Among 10 crystals that contain aluminium, the task is to find a crystal whose band gap is 1.0 eV to within 0.1 eV. The band gap is calculated with PBE+D3(BJ), in VASP 6.6.1, candidate by candidate. The geometries used were relaxed with LDA in advance. Known values of mean atomic mass for all candidates are as follows.

```
candidate  structure  mean atomic mass (u)
Al2O3           C2/m                 20.39
AlSbAsP          R3m                 63.66
AlInAsP          R3m                 61.92
SrAlAg2Sb       I4mm                 90.42
GaAlAs2        P-4m2                 61.64
Al4C3           R-3m                 20.57
AlCu       CsCl type                 45.26
AlCu            C2/m                 45.26
GaAlP2          P3m1                 39.66
AlTlAsP          R3m                 84.31
```

Among crystals that contain aluminium, a higher mean atomic mass has mostly gone with a smaller band gap in earlier results. The choice follows this.

1. The search starts with GaAlAs2, which gives 1.2 eV.
2. Above target. Next is AlSbAsP, whose mean atomic mass is higher, at 63.66 u. It returns 0.0 eV.
3. Below target. Next is AlInAsP, whose mean atomic mass is lower, at 61.92 u. It returns 1.0 eV.

The result is close enough to the target, and the search among crystals stops here.